The question is at which biaxial strain in the (0001) plane the volume per atom of Zn2SeS (P3m1) reaches 22.404 Å³, within 0.050 Å³. I answer it with PBE calculations in GPAW. I can run the calculation at -1, 0, +1 and +2 % and at no other setting.

A first calculation at 0 % yields 21.787 Å³. It is known that stretching a crystal usually gives it more volume. The value I have is too low, so I stepped to +1 % on the appropriate side and obtained 22.104 Å³. A straight line through the last two runs reaches the target at about +1.9 %. The nearest available setting is +2 %, which gives 22.419 Å³. The result is within tolerance of the target, so no further runs are needed. Total: three runs.

I list the runs here in the sequence in which I carried them out.

| strain (%) | volume per atom (Å³) |
|---|---|
| 0 | 21.787 |
| 1 | 22.104 |
| 2 | 22.419 |